# Adjusting the mean nearest-neighbour distance of GaBO3 (R-3c) by varying the biaxial strain in the (0001) plane

Here the aim is to adjust the biaxial strain in the (0001) plane until the mean nearest-neighbour distance of GaBO3 (R-3c) comes within 0.0010 Å of 1.4850 Å. Each run is a calculation with PET-MAD-S 1.6 in UPET. It should be kept in mind that runs are possible at -2.4, -1.2, 0, +1.2 and +2.4 % and at no other settings.

A first calculation is made at -1.2 %. The result is 1.4930 Å. The value so far is too high. We know that stretching a crystal usually moves its atoms apart, so the next setting to try is -2.4 %. It gives 1.4856 Å. This is within the tolerance of the target, so the search ends here after two runs.